Finding the shear strain between [010] and [100] that gives AlGa2In3P6 (Pm) a chosen minimum direct gap

For AlGa2In3P6 (Pm), the question is which shear strain between [010] and [100] brings the minimum direct gap to 1.344 eV within 0.010 eV. Calculations with r2SCAN in VASP were used to find out. Only a fixed set of settings was available for the calculations, namely 0, +2.25, +4.5 and +6.75 %, so the answer has to be one of these.

Starting at 0 % gives a value of 1.579 eV. The first run used the setting at one end of the available range, and the value it gave was too high. This meant that only the settings on one side of it were left to try, so the next run used +4.5 %, which gave 1.458 eV. The last two runs, joined by a straight line, point to about +8.7 %. At +6.75 %, the closest setting to that, the value is 1.342 eV. With 1.342 eV at +6.75 %, the target is met, and three runs were needed altogether.